## Picking out one of the crystals that contain antimony by its elastic constant C33

We are looking for a crystal among 12 crystals that contain antimony whose elastic constant C33 is 93.7 GPa to within 8.0 GPa. The elastic constant C33 is calculated for one candidate after another, using SevenNet-l3i5+D3(BJ) in SevenNet 0.13.0. We begin with what earlier calculations tell us: the volume per atom of every candidate, shown in the table below.

```
candidate            volume per atom (Å³)
KLiNbSbO6 (R3)                     12.090
Al4In4Sb4AsP3 (R3m)                27.844
Mg2SbI (R3m)                       33.254
GaIn4Sb5 (I-4)                     33.651
CaMg2Sb2 (P-3m1)                   27.536
SiSbTe3 (R-3)                      30.673
InAlSb2 (I-42d)                    31.872
Sb2Te3 (R-3m)                      31.397
Sb2S3 (R-3m)                       23.039
LiNbAgSbO6 (R3)                    11.502
Sr4Sb2O (I4/mmm)                   29.836
AlGaSbAs (R3m)                     25.432
```

A useful guide here comes from earlier results for crystals that contain antimony. In these, a larger volume per atom is mostly found together with a lower elastic constant C33, and we chose candidates accordingly.

We start with LiNbAgSbO6. Its elastic constant C33 is 234.5 GPa. The result is above the target. Following the rule of thumb, we turn to a larger volume per atom and try CaMg2Sb2 (27.536 Å³), which gives 62.6 GPa. From a linear estimate based on the last two results, a volume per atom of about 24.635 Å³ should reach the target. The best match left is AlGaSbAs, at 25.432 Å³, which gives 106.8 GPa. After three runs, the search ends without a match. The results so far and the rule that guided the search indicate that the crystal we want should have a volume per atom between 25.432 Å³ and 27.536 Å³. None of the candidates left untried falls in that range, however. The closest result came from AlGaSbAs, at 106.8 GPa.